Adjusting the pressure to set the volume per atom of RbIn2AgBr8 (P-1)

Calculations with r2SCAN in VASP 6.6.1 were made to find at which pressure the volume per atom of RbIn2AgBr8 (P-1) would come to 29.35 Å³, with a tolerance of 0.20 Å³. Only the settings 0, 1, 2 and 4 GPa were open to calculation.

Starting at 0 GPa, the calculation gave 31.62 Å³.

The current result was too high. As pressure lowers the volume per atom, the setting was moved to 2 GPa, where the value came out at 29.23 Å³. This result met the target of 29.35 Å³ within the tolerance, which ended the search after two runs.